Using PBEsol in VASP, we searched for the strain along [0001] under uniaxial stress at which the volume per atom of InAu4Bi (R3) equalled 20.132 Å³ within 0.008 Å³. Calculations were limited to the settings -3, -1.5, 0, +1.5 and +3 %.

Starting at 0 %, we found 20.158 Å³. The result so far was too high. Since stretching a crystal usually gives it more volume, the next run used −1.5 %, which gave 20.128 Å³. The result was close enough to 20.132 Å³, within the tolerance, and the search stopped here. Interpolated between the runs, the value of 20.132 Å³ itself corresponded to about −1.30 %.